This section searches for the pressure that gives WSeS (P-6m2) a lattice parameter c of 22.910 Å, with a tolerance of 0.040 Å. All runs use GFN1-xTB, as implemented in tblite. Calculations are available only at 0, 1.5, 3 and 4.5 GPa.

At 0 GPa, the first run yields 23.643 Å. The value so far is too high. Since pressure usually shortens the lattice parameters, the next setting is 3 GPa, which gives 23.076 Å.

Drawing a straight line through the last two results gives about 3.9 GPa for the target. We use 4.5 GPa, the nearest available setting, and obtain 22.891 Å. This meets the target of 22.910 Å within the tolerance, and no further runs are needed.

The following table collects every run described above, ordered as they were carried out.

```
pressure (GPa)   c (Å)
0               23.643
3               23.076
4.5             22.891
```